The task is to find the biaxial strain in the (010) plane at which TiW2MoSe8 (Pmm2) has a density of 7.85 g/cm³, to within 0.03 g/cm³. The calculations use PBE+D3(BJ) in VASP 6.6.1. The available settings are -1, 0, +1 and +2 %, and no others can be used for a run.

We start at 0 % and obtain 7.90 g/cm³. At this point the value is too high. Recall that stretching a crystal usually lowers its density. Following this, we move to +2 %, which gives 7.65 g/cm³. Between 0 % and +2 % the result crosses the target, so we go to +1 % and obtain 7.77 g/cm³. The settings 0 % and +1 % are neighbours, and 7.85 g/cm³ lies between their results. Since neither is close enough, we report 0 % as the nearest, with 7.90 g/cm³. A straight line between the two results would give 7.85 g/cm³ at about +0.4 %.